The question is which biaxial strain in the (11-20) plane brings the volume per atom of BaCd2P2 (P-3m1) to 24.2 Å³, within 0.1 Å³. Calculations with PBEsol in GPAW 26.7.0 answer it. The set of possible settings is limited to -3, -1.5, 0, +1.5 and +3 %.

The first run, at +1.5 %, gives 25.3 Å³. The value so far is too high. It is known that stretching a crystal usually gives it more volume. This points to -1.5 %. The run there gave 24.2 Å³. This is close enough to 24.2 Å³. The search is complete.